The volume per atom of HfTiTaN3 (P-3m1) should reach 10.793 Å³ within 0.009 Å³. The biaxial strain in the (0001) plane is varied to find the point. Method: CHGNet 0.3.0, program: the chgnet package. The choice is limited to -1.5, -0.75, 0, +0.75 and +1.5 %. Runs at other settings are not possible.

Run 1, at -0.75 %: 10.655 Å³. Stretching a crystal usually gives it more volume. The value so far is too low. So +0.75 % is tried next. It gives 10.745 Å³. By a straight line through the last two results, the target lies near +1.55 %. +1.5 % is the closest setting available. It yields 10.789 Å³. This is close enough. The search is complete after three runs.

Below is the full list of runs, kept in the order they were made.

| strain (%) | volume per atom (Å³) |
|---|---|
| -0.75 | 10.655 |
| 0.75 | 10.745 |
| 1.5 | 10.789 |